## Locating the target minimum direct gap in a screen of crystals of space group P3m1

This report tracks a search among 14 crystals of space group P3m1 for a minimum direct gap of 1.70 eV within 0.09 eV, using rSCAN in VASP, one candidate per run. Structures come from an earlier relaxation with PBEsol.

Each candidate's mean atomic mass is known beforehand:

<table>
<tr><th>candidate</th><th>mean atomic mass (u)</th></tr>
<tr><td>ZnSnAsP</td><td>72.50</td></tr>
<tr><td>AlGa2P3</td><td>43.23</td></tr>
<tr><td>Cd4Pb2Se3S3</td><td>99.76</td></tr>
<tr><td>Cd2SeS</td><td>83.96</td></tr>
<tr><td>Al3SbP2</td><td>44.11</td></tr>
<tr><td>GaInAsP</td><td>72.61</td></tr>
<tr><td>Mg2Cd4Se3S3</td><td>69.28</td></tr>
<tr><td>AlGa2As3</td><td>65.20</td></tr>
<tr><td>Sn2PbTe2Se</td><td>129.80</td></tr>
<tr><td>SiGe15</td><td>69.85</td></tr>
<tr><td>MgCdSe2</td><td>73.66</td></tr>
<tr><td>Al2InAsP2</td><td>50.94</td></tr>
<tr><td>Al3AsP2</td><td>36.30</td></tr>
<tr><td>AlGa2Sb3</td><td>88.62</td></tr>
</table>

In earlier results for crystals of space group P3m1, the minimum direct gap is mostly smaller where the mean atomic mass is higher. This is used to pick candidates.

The first calculation, for Sn2PbTe2Se, gives 0.27 eV. Below target. The next candidate, Cd2SeS, has a lower mean atomic mass of 83.96 u and gives 1.07 eV. The last two results, joined by a straight line, point to a mean atomic mass near 47.86 u. Among those left, Al2InAsP2 at 50.94 u is closest, and it gives 1.62 eV. That matches the target of 1.70 eV, so this crystal is the one sought. The search ends after three runs.